The question here is at which share of S replaced by Se the density of TaCu3S4 (P-43m) comes to 6.23 g/cm³, to within 0.07 g/cm³. Calculations with PBEsol in VASP are used to find it. The settings open to us are limited to 0, 25, 50, 75 and 100 %, so only these can be considered.

We begin at 25 %, which gives 5.53 g/cm³. This is too low, and a single run does not tell us which way to go, so we make a second run at 0 %. It gives 5.17 g/cm³. By a linear estimate through the last two runs, the target lies near 74 %. The run at 75 %, the nearest available setting, gives 6.19 g/cm³. This is within the tolerance, so the search ends here.